The task: find, among 14 crystals that contain niobium, a crystal whose maximum zone-centre phonon frequency without LO shift is 498.9 cm⁻¹, within 20.0 cm⁻¹. Each candidate gets its own PBEsol calculation in VASP. The next table collects the volume per atom for each candidate, as found in earlier calculations.

| candidate | structure | volume per atom (Å³) |
|---|---|---|
| TaNb3 | Pm-3n | 17.966 |
| K2NbVO6 | Fm-3m | 11.713 |
| NbO | Pm-3m | 12.251 |
| Cs2TaNbO6 | P4/mmm | 13.767 |
| Nb3W | P2/m | 16.908 |
| TiNbCu2 | Pmmm | 14.059 |
| Ta2NbN3 | P-6 | 11.248 |
| NbRhIr2 | P4/mmm | 14.484 |
| NbVAg2O6 | Fm-3m | 11.348 |
| Li2TaNbO6 | C2 | 11.912 |
| ScNbO4 | Cmmm | 11.773 |
| TaNbMo2 | Heusler | 16.309 |
| Nb5Co4W | P4/mmm | 14.304 |
| LuNbPb2O6 | Fm-3m | 13.946 |

Among crystals that contain niobium, a larger volume per atom mostly goes with a lower maximum zone-centre phonon frequency without LO shift, according to earlier results. This guides our next pick.

Our first choice, TaNbMo2, yields 250.6 cm⁻¹. The result falls short, so we pick Nb5Co4W, whose volume per atom is smaller at 14.304 Å³. We obtain 256.9 cm⁻¹. The value is too low. Next comes NbO, whose volume per atom of 12.251 Å³ is smaller, and it gives 510.6 cm⁻¹. With this crystal the search is complete after three runs, since it is the one we are looking for.